At which share of W replaced by Ta does the volume per atom of W2Mo (Fmmm) reach 16.14 Å³, within 0.06 Å³? Calculations with PBEsol in GPAW answer this question. At present, runs can be set up at 0, 25, 50, 75 and 100 % only.

With the first setting, 100 %, the value is 16.83 Å³. A value that is too high, from a first run at an extreme setting, leaves settings on one side only. Next in line was 75 %, which gave 16.44 Å³.

From a linear estimate through the last two runs, the target lies at about 56 %. The closest setting, 50 %, gives 16.12 Å³. This lies within the tolerance, and the search ends here.